**Search for a prescribed bulk modulus among crystals of space group P-6m2**

This search identifies, among 11 crystals of space group P-6m2, a crystal whose bulk modulus equals 161.16 GPa within 8.00 GPa, calculating one candidate at a time (PET-OMat-S, UPET).

Previously calculated volumes per atom of the candidates are given below.

```
candidate  volume per atom (Å³)
Al6CuRu                   15.52
GaCu6Bi                   14.46
AlGaIn2O6                 11.63
TaFeN2                    10.26
Mn2PbSb                   21.62
Ti4AlSiC2                 13.48
SiC                       11.12
Ir3Ru3W2                  14.49
TiWSN                     12.61
KAgMo2C2                  15.53
Na2Be3S4                  20.41
```

Earlier results show that crystals of space group P-6m2 with a larger volume per atom mostly have a lower bulk modulus. The selection follows this trend.

For Na2Be3S4, the first candidate, the bulk modulus is 37.19 GPa. The result falls short of the target. Next is Al6CuRu, with a smaller volume per atom of 15.52 Å³, which yields 112.46 GPa. A straight line through the last two results puts the target at a volume per atom of about 12.36 Å³. Of the remaining candidates, TiWSN (12.61 Å³) comes nearest and gives 161.36 GPa. This is the crystal sought, found after three runs.